Which share of Ga replaced by Al gives GaInSe2 (single layer) an effective hole mass of 2.706 mₑ, within 0.010 mₑ? Runs with PBEsol in GPAW settle it. No setting other than 0, 33.3, 66.7 and 100 % can be run.

The run at 66.7 % comes first and returns 2.847 mₑ. Since one run cannot tell which way lowers the value, the next run is at 100 %, giving 3.113 mₑ. The last step went the wrong way, so the next run is on the other side, at 33.3 %: 2.732 mₑ. The change helped but was not enough. At 0 %, further along, the result is 2.700 mₑ. That meets the target 2.706 mₑ within the tolerance. Search complete after four runs.